This search looks for the biaxial strain in the (0001) plane at which ScGa2InO6 (P-3m1) has a minimum direct gap of 2.33 eV, within 0.01 eV. Each run uses PBE in GPAW. The crystal structures were relaxed with PBEsol before these calculations. Runs are available only at -2, -1, 0, +1 and +2 %.

The first run, at -1 %, gives 2.42 eV. The value is above the target. The direction is not yet known. A second run at -2 % gives 2.48 eV. The result moved away from the target. A run on the other side, at +1 %, gives 2.33 eV. No further runs are needed. The tolerance is met.

Each run described above appears in the table below. The order is the order of computation.

```
strain (%)  minimum direct gap (eV)
-1                             2.42
-2                             2.48
1                              2.33
```